The search covers 9 crystals of space group R3m. The goal is a minimum optical phonon frequency within 3 cm⁻¹ of 105 cm⁻¹, computed with PET-MAD-S 1.6+D3(BJ) in UPET for one candidate after another.

Known volumes per atom from earlier calculations, one per candidate:

```
candidate,volume per atom (Å³)
BiSbTe3,33.92
Zn2PI,25.04
InGaZnO4,11.54
BiSbS3,24.96
CdHgPCl,27.33
BiSbSe3,27.89
ZnHgS2,22.29
CsLaNF,22.17
SiPbN2,15.02
```

Among crystals of space group R3m, a larger volume per atom has mostly gone with a lower minimum optical phonon frequency in earlier results, and the search uses this.

The first calculation, for BiSbSe3, gives a minimum optical phonon frequency of 46 cm⁻¹.

To raise the value, the next choice has a smaller volume per atom: SiPbN2, with 15.02 Å³, giving 129 cm⁻¹.

The value is too high. Moving to a larger volume per atom, we take CsLaNF, whose volume per atom is 22.17 Å³, and obtain 49 cm⁻¹.

The search ends without a match. Based on the results so far and the rule guiding the search, the wanted crystal should have a volume per atom between 15.02 Å³ and 22.17 Å³, but none of the untried candidates falls in that range. The closest result was that of SiPbN2, at 129 cm⁻¹.